We search 9 crystals of space group P3m1 for a volume per atom of 24.03 Å³, within 0.30 Å³, calculating one candidate at a time with PBE+D4 in CP2K 2026.2. The following list gives the known mean atomic mass for all candidates.

```
candidate,mean atomic mass (u)
GaInSeS,74
SrZnAlSi2,47
In2AsP,84
GaIn2P3,65
Zn5HgTe4Se2,100
Cd5HgTe4Se2,119
Ga2In2TeSe3,92
AlBSbAs,59
AlIn2Sb2N,86
```

Among crystals of space group P3m1, a higher mean atomic mass has mostly gone together with a larger volume per atom in earlier results. This trend, which we apply only within crystals of space group P3m1, guides our choice.

Beginning with AlBSbAs, we find a volume per atom of 20.55 Å³. The result is too low, so we pick In2AsP, which has a higher mean atomic mass of 84 u. Its calculation gives 27.25 Å³. A linear estimate based on the last two results gives a mean atomic mass of about 72 u, and GaInSeS, with 74 u, is closest among the remaining candidates. Its result is 25.12 Å³. Taking the last two results as points on a straight line places the target at a mean atomic mass near 69 u. With 65 u, GaIn2P3 is the nearest remaining candidate. It gives 23.88 Å³. This is the crystal we were looking for, so the search ends here after four runs.